Tuning the mean nearest-neighbour distance of PtSn4 (Ccce) by biaxial strain in the (001) plane

Calculations with LDA, carried out in VASP, are used to find the biaxial strain in the (001) plane that brings the mean nearest-neighbour distance of PtSn4 (Ccce) to 2.775 Å, within 0.001 Å. Runs exist for -1.5, -0.75, 0, +0.75 and +1.5 % only.

A first calculation at 0 % returns 2.772 Å. So far the result is too low, and stretching a crystal usually moves its atoms apart. The search therefore moves to +0.75 %, which gives 2.775 Å. With that, the result lies within the tolerance, and the search stops after two runs.